The aim was to find the thickness of a film with (110) faces that brings the mean nearest-neighbour distance of NbN (I4_1md) to 2.1121 Å, within 0.0020 Å. The calculations used PET-OMat-S in UPET. The calculations are limited to 4.1, 5.1, 6.2 and 7.2 Å.

At 6.2 Å, the first calculation gave 2.1561 Å. The value was too high, but one run cannot show the direction. We therefore ran a second calculation at 5.1 Å and obtained 2.1557 Å. The direction was right, but the step too small. We therefore continued to 4.1 Å and obtained 2.1109 Å. This meets the tolerance. In total, the search required three runs.

All runs are collected in the following table in chronological order.

| thickness (Å) | mean nearest-neighbour distance (Å) |
|---|---|
| 6.2 | 2.1561 |
| 5.1 | 2.1557 |
| 4.1 | 2.1109 |